The share of Se replaced by S is sought at which CsHgSbSe3 (Cmc2_1) has a formation energy of −0.60 eV/atom, with a tolerance of 0.01 eV/atom. Calculations with LDA in GPAW decide the question. Runs can be performed at 0, 33.3, 50, 83.3 and 100 %, and at no other setting.

The first run, at 0 %, gives −0.55 eV/atom. With 50 %, the next run gives −0.58 eV/atom. This setting was chosen because the first run, made at the outermost available setting, gave a value above the target, which leaves settings on one side only.

Assuming a straight line through the last two results, the target lies near 83 %. The run is made at the closest available setting, 83.3 %, and gives −0.61 eV/atom. With this result the target of −0.60 eV/atom is reached within the tolerance, and the search stops.